# Search over biaxial strain in the (10-10) plane for a target maximum zone-centre phonon frequency without LO shift in Si3N4 (P31c)

Calculations with PBEsol in the unnamed code were run to find the biaxial strain in the (10-10) plane that brings the maximum zone-centre phonon frequency without LO shift of Si3N4 (P31c) to 1031 cm⁻¹, within 1 cm⁻¹. Runs are restricted to -1.5, -1, -0.5 and 0 %, and no intermediate settings can be computed.

The first run, at 0 %, gives 1013 cm⁻¹. Because the opening run already used the outermost setting and came out too low, the search could move in one direction only. The next run used −0.5 %, with the result 1022 cm⁻¹.

From a linear estimate through the last two runs, the target lies at about −1.00 %. The closest setting, −1 %, gives 1031 cm⁻¹. Since the result falls within the tolerance of the target, the search ends.